## Target density among crystals that contain fluorine

Using PBE in VASP, I calculate the density of 12 crystals that contain fluorine one at a time until one gives 4.733 g/cm³ within 0.100 g/cm³.

The mean atomic mass of each candidate is already known and is listed below.

```
candidate	mean atomic mass (u)
La2AlF (P-3m1)	81.0
SiF (rock salt)	23.5
KSbF3 (cubic perovskite)	43.6
HfCl2F2 (Cmmm)	57.5
Ge4F (P6/mmm)	61.9
ZrOF2 (P-3m1)	36.3
TaF4 (F-43m)	51.4
Y2F (Pn-3m)	65.6
KMgF3 (P6_3/mmc)	24.1
KF (P4mm)	29.0
Zr2OF2 (P4/mbm)	47.3
RbWF3 (cubic perovskite)	65.3
```

Earlier results for crystals that contain fluorine show that those with a higher mean atomic mass mostly have a higher density. I used this to choose among the candidates. My first calculation is for SiF and gives 2.469 g/cm³. The last result falls short, so I turn to TaF4, whose mean atomic mass of 51.4 u is higher. This gives 7.660 g/cm³. From a straight line through the last two points, the target should lie at a mean atomic mass of about 35.7 u. Among the remaining crystals, ZrOF2 at 36.3 u is closest. It gives 4.747 g/cm³. So this crystal is the one I was looking for, found after three runs.